# Screening crystals of space group P3m1 for a specified minimum direct gap

The aim is to identify, among 9 crystals of space group P3m1, a crystal whose minimum direct gap is 0.632 eV to within 0.080 eV. Candidates are calculated one after another with HSE06 using VASP. Structural relaxation was carried out separately, with PBE, before the properties were computed. For every candidate, the mean atomic mass is available in advance, as shown here.

```
candidate,mean atomic mass (u)
Al4As3P,45
Zn3HgSeS3,71
Al3As2P,44
BeCdSeS,58
MgCdS2,50
LaScO3,46
Cd5HgTe4Se2,119
MgZn2HgO4,52
ZnHg2S3,94
```

In earlier results for crystals of space group P3m1, the minimum direct gap was mostly smaller when the mean atomic mass was higher. This tendency is used to select among the candidates.

The search starts with LaScO3, which gives 5.269 eV. As the result exceeds the target, the next candidate should have a higher mean atomic mass. Cd5HgTe4Se2, with 119 u, yields 0.602 eV. With this result the target of 0.632 eV is met within the tolerance, and this crystal is therefore the answer.